Using PET-OMat-S in UPET, I searched for the pressure at which Si6SnC7 (R3m) has a lattice parameter c of 54.6234 Å, with a tolerance of 0.0300 Å. Because the available runs cover just 0, 2, 4 and 8 GPa, the question can only be answered to the resolution of these settings.

At 8 GPa, the first calculation gives 53.9387 Å. It is known that pressure usually shortens the lattice parameters. As the result up to this point was too low, this pointed towards 4 GPa, which gave 54.2552 Å. A linear estimate from the last two runs puts the target at roughly -0.7 GPa, so the next run was at 0 GPa, the closest setting available. It gives 54.6062 Å. This is close enough to 54.6234 Å to meet the tolerance, and so the search ended.

The runs are set out below in the order they were done.

```
pressure (GPa)    c (Å)
8               53.9387
4               54.2552
0               54.6062
```